# Matching a required bulk modulus within a set of crystals of space group P3m1 that contain carbon

Candidates: 11 crystals of space group P3m1 that contain carbon. Wanted: a bulk modulus of 55.9 GPa, allowing 8.0 GPa. Each is calculated in turn with MACE-MPA-0 in MACE 0.3.16.

From previous calculations, the formation energy of each candidate is as follows.

| candidate | formation energy (eV/atom) |
|---|---|
| TiMo3C2N2 | −0.39 |
| Ti3W3C2N4 | −0.82 |
| VGaGeC | 0.22 |
| TaGaGeC | 0.20 |
| Al5Ga5As2C6 | 0.20 |
| HfVAlC | −0.54 |
| NbGaGeC | 0.22 |
| Ge7C | 0.31 |
| HfMoC | −0.45 |
| Al2CS | −0.55 |
| Ge2Sn2Pb3C3 | 0.82 |

Guide for the search: among crystals of space group P3m1 that contain carbon, the formation energy and the bulk modulus have mostly moved in opposite directions in earlier results, a higher formation energy going with a lower bulk modulus.

1. Began with HfVAlC and got 147.7 GPa.
2. Since the last result is too high, tried TaGaGeC (a higher formation energy, 0.20 eV/atom) and got 85.6 GPa.
3. The value is too high, so the next pick has a higher formation energy. Ge7C, with 0.31 eV/atom, gives 65.7 GPa.
4. That is above the target. Moved to a higher formation energy with Ge2Sn2Pb3C3, at 0.82 eV/atom. Result: 61.0 GPa.

This is the crystal sought (target 55.9 GPa). Search stopped after four runs.